Calculations with PET-OMat-S in UPET search 10 crystals of four elements for a Young's modulus of 79.8 GPa, within 6.0 GPa. One candidate is calculated at a time.

The mean nearest-neighbour distance of every candidate is known from earlier calculations. It is listed in the following table.

| candidate | mean nearest-neighbour distance (Å) |
|---|---|
| Li2NbBiO6 (R3) | 1.99 |
| Li2TaZnO4 (P-6m2) | 1.96 |
| Al7Co2Cu3Ru2 (P4mm) | 2.53 |
| AlGa2Sb2P (Imm2) | 2.56 |
| Y4CdAs4S (R3m) | 2.72 |
| MgCd2Se2S (P3m1) | 2.77 |
| Ga2InBSb4 (Pmm2) | 2.60 |
| Al2FeRuO6 (R3) | 1.92 |
| ZnSnAsP (Pmm2) | 2.47 |
| ScAlGaN3 (I4mm) | 2.04 |

Earlier results for crystals of four elements suggest a rule. A larger mean nearest-neighbour distance mostly comes with a lower Young's modulus. Candidates were chosen with this in mind.

The search begins with ZnSnAsP, which gives 86.1 GPa.

This exceeds the target. Al7Co2Cu3Ru2 is chosen next, since its mean nearest-neighbour distance of 2.53 Å is larger. The result is 183.5 GPa.

The result for Al7Co2Cu3Ru2 goes against the rule of thumb. It lies further from the target. Factors other than the mean nearest-neighbour distance matter as well. The search goes on. To lower the result, Y4CdAs4S is tried, with a larger mean nearest-neighbour distance of 2.72 Å. It gives 17.7 GPa.

A straight line through the last two results puts the target at a mean nearest-neighbour distance of about 2.65 Å. Of the remaining candidates, Ga2InBSb4 comes nearest, with 2.60 Å. It gives 68.3 GPa.

By a linear estimate, the target lies at a mean nearest-neighbour distance of about 2.57 Å. The nearest candidate left is AlGa2Sb2P (2.56 Å). It gives 81.4 GPa.

This crystal is therefore the one sought.